Calculations with MACE-MPA-0 in MACE are used to find the thickness of a film with (10-10) faces at which the mean nearest-neighbour distance of NiS (NiAs type) matches 2.3529 Å, with a tolerance of 0.0010 Å. Runs were possible at 6, 9, 11.9 and 14.9 Å only, and the discussion below is confined to these settings.

A first run is made at 9 Å, yielding 2.3463 Å.

This value is below the target, and a single run does not reveal in which direction the setting should change. A second calculation is therefore made at 14.9 Å, giving 2.3526 Å. The deviation from the target is within the tolerance. The search is accordingly complete after two runs.